The question is which biaxial strain in the (0001) plane gives HfSnSe4 (P-3m1) a minimum direct gap of 0.95 eV, with a tolerance of 0.01 eV. PBE+D3(BJ) calculations in GPAW 26.7.0 settle it. The available settings are -1.6, -0.8, 0, +0.8 and +1.6 %. No other setting can be run.

The search begins at +0.8 %, with a result of 0.99 eV. Too high, but the direction is not yet clear from a single run. A second run at -0.8 % gives 0.91 eV.

Drawing a straight line through the last two results puts the target near 0.00 %. The run at 0 %, the nearest setting, gives 0.95 eV. This is within the tolerance. The search is complete after three runs.